Finding the right pressure for the density of ZrPbN2 (P3m1)

In this part we want to find the pressure at which the density of ZrPbN2 (P3m1) reaches 7.10 g/cm³, within 0.04 g/cm³. To answer this we ran calculations with r2SCAN+rVV10 in the unnamed code. Our choice was restricted to the settings we could actually run, which were 0, 1.5, 3, 4.5 and 6 GPa.

At 0 GPa, the result is 6.81 g/cm³. Our current value is too low. From physics we expect that pressure raises the density. Following that, we chose 3 GPa, and it gave 7.29 g/cm³. A linear estimate based on the last two runs gives about 1.8 GPa. We ran 1.5 GPa, as close to that as possible, and obtained 7.09 g/cm³. That lies within the tolerance of the target, so no more runs are needed.

The table below lists all the runs described above, in the order in which they were made.

```
pressure (GPa)  density (g/cm³)
0                          6.81
3                          7.29
1.5                        7.09
```